Adjustment of strain along [100] under uniaxial stress to set the volume per atom of Al2Ru (I4/mmm)

The aim was to find the strain along [100] under uniaxial stress at which the volume per atom of Al2Ru (I4/mmm) reached 13.72 Å³, within 0.01 Å³. This was answered with PBEsol calculations in CP2K. No runs were possible between or beyond the listed settings, which were -1, 0, +1 and +2 %.

The search began at 0 %, which gave 13.79 Å³.

With the value so far too high, the search moved to the side indicated by the physics, because stretching a crystal usually gives it more volume. The run at -1 % gave 13.72 Å³.

That met the target of 13.72 Å³ within the tolerance, so the search stopped.